The question addressed was at what biaxial strain in the (100) plane the in-plane stress of SiGe (C2/m) would be -1.1 GPa, with a tolerance of 0.2 GPa. It was answered by a series of GFN1-xTB calculations in tblite 0.8.0. Only the settings -1.5, -0.75, +0.75 and +1.5 % were accessible to the calculations.

Starting at +1.5 %, the calculation gave a value of 2.2 GPa. The current value was too high, and because more stretching needs more tensile stress, the search turned to the side this implied. At +0.75 % the result was 1.1 GPa. A linear estimate from the last two runs placed the target near -0.75 %. The run was made at the closest available setting, -0.75 %, and gave -1.2 GPa. As this was within the tolerance, the search stopped at that point.